## Selecting among crystals that contain potassium by minimum direct gap

The question is which of 11 crystals that contain potassium has a minimum direct gap of 3.357 eV, within 0.200 eV. The minimum direct gap is calculated for one candidate at a time, with SCAN in GPAW. The structures used here were not relaxed with the same method. Their relaxation had been done with PBE.

Before the search, the mean atomic mass is known for all candidates. Here are the values.

```
candidate	structure	mean atomic mass (u)
KAg2PS4	I-42m	51.8
Rb2K2Se3S3	Cm	58.2
KAsF6	R-3	28.5
KAs4IO6	P6/mmm	46.8
K2PtCl4	P4/mmm	59.3
K2TaSbO6	Fm-3m	47.7
KNbAg2S4	I-42m	59.5
K3BrCl2	Immm	44.7
KAg2SbS4	I-42m	63.1
K4Na4SiGe3As8	C2	54.7
KBiS2	R-3m	78.0
```

Earlier results for crystals that contain potassium show a pattern. Those with a higher mean atomic mass mostly have a smaller minimum direct gap. This guides our choice among them. The search begins with KAg2PS4, which gives 2.266 eV. Since the result is too low, the next candidate has a lower mean atomic mass. It is KAs4IO6, whose mean atomic mass is 46.8 u. The calculation gives 3.245 eV. This crystal meets the target within the tolerance. No further candidates are needed.